**Searching among crystals of the CsCl type that contain cobalt for a prescribed volume per atom**

Calculations with SevenNet-0 in SevenNet are performed on one candidate at a time to find which of 11 crystals of the CsCl type that contain cobalt has a volume per atom of 10.744 Å³, within 0.100 Å³. Known values of the mean atomic mass for the candidates are collected in the following table.

```
candidate  mean atomic mass (u)
CoW                      121.39
TiCo                      53.40
HfCo                     118.71
MnCo                      56.94
GaCo                      64.33
CoCu                      61.24
CoPd                      82.68
CoSi                      43.51
AlCo                      42.96
FeCo                      57.39
CoGe                      65.78
```

In earlier results for crystals of the CsCl type that contain cobalt, crystals with a higher mean atomic mass were mostly found to have a larger volume per atom, and this was taken into account in choosing the next candidate.

1. The search is begun with CoCu, giving 11.470 Å³.
2. To lower the result, a crystal with a lower mean atomic mass is selected: CoSi (43.51 u). Its calculation yields 10.778 Å³.

This crystal meets the target within the tolerance and is thus the one being looked for.